## Which of the crystals with the fluorite structure has the wanted density of states near the Fermi level?

In this part we want to find which of 8 crystals with the fluorite structure has a density of states near the Fermi level of 0.34 states/eV per atom, within 0.03 states/eV per atom. The density of states near the Fermi level is calculated for one candidate at a time with AM05 in SIESTA 5.4.2.

For each candidate, the volume per atom is known from previous calculations:

<table>
<tr><th>candidate</th><th>volume per atom (Å³)</th></tr>
<tr><td>WSi2</td><td>16.496</td></tr>
<tr><td>NbAl2</td><td>19.724</td></tr>
<tr><td>CoSi2</td><td>12.524</td></tr>
<tr><td>NiW2</td><td>15.447</td></tr>
<tr><td>RuSi2</td><td>14.884</td></tr>
<tr><td>TaAl2</td><td>19.745</td></tr>
<tr><td>HfSi2</td><td>19.602</td></tr>
<tr><td>NiSi2</td><td>13.040</td></tr>
</table>

Our choice was guided by earlier results for crystals with the fluorite structure, where those with a larger volume per atom mostly also have a higher density of states near the Fermi level. The first candidate is HfSi2, and its density of states near the Fermi level comes out as 0.74 states/eV per atom. The value is above the target, so we picked NiW2, which has a smaller volume per atom (15.447 Å³). Its result is 1.24 states/eV per atom. With NiW2 the value moved the wrong way, even though the rule of thumb said otherwise. The volume per atom alone does not settle it, so we went on. Since we are above the target, we choose a crystal with a smaller volume per atom. CoSi2, at 12.524 Å³, gives 0.34 states/eV per atom. Since this is within the tolerance of the target, we can stop here.